Tuning the band gap of ZrSiO4 (I4_1/amd) by biaxial strain in the (001) plane

This brief looks for the biaxial strain in the (001) plane at which ZrSiO4 (I4_1/amd) has a band gap of 5.04 eV, to within 0.01 eV. The calculations use r2SCAN and are run with the unnamed code. For reference, the available settings are -1, 0, +1 and +2 %, and no others.

Starting at 0 %, the calculation gives 5.24 eV. That lies too high. To see how the value responds, a second run follows at −1 %, giving 5.33 eV.

The last two points define a straight line that meets the target at about +2.2 %. At +2 %, the closest available setting, the value is 5.04 eV. That is close enough to the target of 5.04 eV, and the search stops here.